This section finds the pressure at which TiPbSO2 (P4/mmm) has a density of 7.159 g/cm³, within 0.020 g/cm³. The runs use PBEsol in GPAW. The calculations cover only the settings 0, 2.5, 5 and 7.5 GPa.

The first setting is 0 GPa. It gives 7.013 g/cm³. The result so far is too low. Since pressure raises the density, the next setting is 5 GPa. It gives 7.286 g/cm³.

By a linear estimate from the last two runs, the target lies at about 2.7 GPa. The next run is at 2.5 GPa, the closest setting. It gives 7.155 g/cm³. That is within the tolerance, so no further run is needed.